The search covers 10 nitrogen-doped crystals, with the aim of finding a substitution energy of 1.238 eV (tolerance 0.200 eV). Candidates were calculated one after another with PBEsol in the unnamed plane-wave code.

The candidates and their changes in volume per atom, as obtained in earlier calculations, are as follows.

| candidate | crystal structure | defect | change in volume (%) |
|---|---|---|---|
| InGaZnO4 | R3m | N-doped, cell of 28 atoms | 0.48 |
| Mg6ZnCrO8 | P4/mmm | N-doped, cell of 32 atoms | −0.59 |
| AlHO2 | Pa-3 | N-doped, cell of 32 atoms | 1.18 |
| CaC2 | C2/m | N-doped, cell of 24 atoms | −1.49 |
| TiFe4Si3 | P4/mmm | N-doped, cell of 32 atoms | 0.71 |
| GeSnO4 | P2/c | N-doped, cell of 24 atoms | 1.00 |
| ZrTiPb2O6 | P4mm | N-doped, cell of 30 atoms | 0.71 |
| Ti2O | CdI2 type | N-doped, cell of 27 atoms | 0.20 |
| Ba2TiNbO6 | P4/mmm | N-doped, cell of 30 atoms | 0.56 |
| VB2 | P6/mmm | N-doped, cell of 24 atoms | 0.60 |

Among nitrogen-doped crystals, a larger change in volume per atom has mostly gone with a higher substitution energy in earlier results, and the selection was made accordingly.

The search starts with N-doped VB2, which gives 3.333 eV. This is above the target, so a crystal with a smaller change in volume per atom was chosen next: N-doped Ti2O, whose change in volume per atom is 0.20 %. It gives 1.332 eV. With this result within the tolerance, the search is complete. It required two runs.